### Finding a crystal with a given density among crystals of space group Fmmm

The task: find one of 10 crystals of space group Fmmm whose density is 2.247 g/cm³, within 0.300 g/cm³. We calculate candidates one by one with PBE in the unnamed code.

The table gives the known mean atomic mass of each candidate.

```json
[
  {"candidate": "Nb", "mean atomic mass (u)": 92.9},
  {"candidate": "WC", "mean atomic mass (u)": 97.9},
  {"candidate": "HfSi2N2", "mean atomic mass (u)": 52.5},
  {"candidate": "Ba", "mean atomic mass (u)": 137.3},
  {"candidate": "Cu", "mean atomic mass (u)": 63.5},
  {"candidate": "Re", "mean atomic mass (u)": 186.2},
  {"candidate": "Ti", "mean atomic mass (u)": 47.9},
  {"candidate": "S", "mean atomic mass (u)": 32.1},
  {"candidate": "Sc", "mean atomic mass (u)": 45.0},
  {"candidate": "Na", "mean atomic mass (u)": 23.0}
]
```

Earlier data on crystals of space group Fmmm show a trend. Those with a higher mean atomic mass mostly also have a higher density. We let this trend guide the search. The first candidate is HfSi2N2. Its density comes out as 7.302 g/cm³. The result lies above the target. The next candidate needs a lower mean atomic mass. We take S (32.1 u) and get 2.099 g/cm³. This crystal meets the target. No further calculation is needed.